**Finding the biaxial strain in the (10-10) plane that gives LuYAl2O6 (P-3m1) a chosen minimum direct gap**

My aim was to find the biaxial strain in the (10-10) plane for which the minimum direct gap of LuYAl2O6 (P-3m1) comes to 3.86 eV with an accuracy of 0.01 eV. I did this with PBE in VASP. I could only run the calculations at -0.8, 0, +0.8 and +1.6 %.

My first run, at 0 %, gave 3.82 eV.

The value was below the target, but with only one run I did not know in which direction to change the setting. I therefore tried +0.8 % next and got 3.77 eV.

A straight line through the last two runs reaches the target at about −0.64 %. The nearest setting I could use was −0.8 %, and it gave 3.86 eV.

Since this lies within the tolerance, I took it as the final result and stopped.